At what thickness of a film with (11-20) faces does the work function of ZrTiCS (R3m) reach 3.614 eV, within 0.009 eV? We answer this with PBE calculations in Quantum ESPRESSO. Runs are limited to 5, 6.7, 8.4 and 10 Å, and no intermediate settings are available.

We begin at 8.4 Å, which gives 3.437 eV. As the result is too low and the direction of change is not yet known, a second calculation follows at 5 Å. It yields 3.613 eV. This agrees with the target of 3.614 eV within the tolerance, and the search ends after two runs.